## Matching a target density within crystals of space group Cc

Which of these 16 crystals of space group Cc has a density of 4.00 g/cm³, within 0.10 g/cm³? I calculate the density one candidate at a time, with PBEsol in GPAW 26.7.0.

The table gives the known mean atomic mass of every candidate.

```
candidate  mean atomic mass (u)
AlGaTeSeS                    67
Ga2S3                        47
HfSnO4                       60
AlInO3                       38
Na4SnO3                      32
Zn4Te3S                      85
BaPBr                        83
Al3AsP2                      36
Na4GeO3                      27
TaNbB2                       74
Li2SnTe3                     86
Na4PbO3                      43
SiGeSb2O                     72
AlGa2As3                     65
GeSeS                        61
Ge3Sn                        84
```

My choice follows earlier results for crystals of space group Cc, in which the density is mostly higher where the mean atomic mass is higher.

I start with SiGeSb2O. Its density comes out at 5.04 g/cm³. That is above the target. Next is GeSeS, with a lower mean atomic mass of 61 u. Result: 4.05 g/cm³. This is the crystal I was looking for.